## Finding the biaxial strain in the (0001) plane that gives ZrHf4Se10 (P-3m1) a chosen density

The task here is to find the biaxial strain in the (0001) plane that brings the density of ZrHf4Se10 (P-3m1) to 7.108 g/cm³, with a tolerance of 0.010 g/cm³. The answer comes from calculations with rev-vdW-DF2 using Quantum ESPRESSO 7.5. Calculations are available only at the following settings: -2.4, -1.6, -0.8 and 0 %.

We start at 0 % and obtain 7.014 g/cm³. The value so far is too low. Since stretching a crystal usually lowers its density, the next setting should lie on the side this indicates, so we try -1.6 %. It gives 7.198 g/cm³. From a straight line through the two most recent results, the target lies at about -0.82 %. So the next run is at -0.8 %, the nearest available setting. It gives 7.105 g/cm³. With this, the target of 7.108 g/cm³ is met within the tolerance, and the search is complete.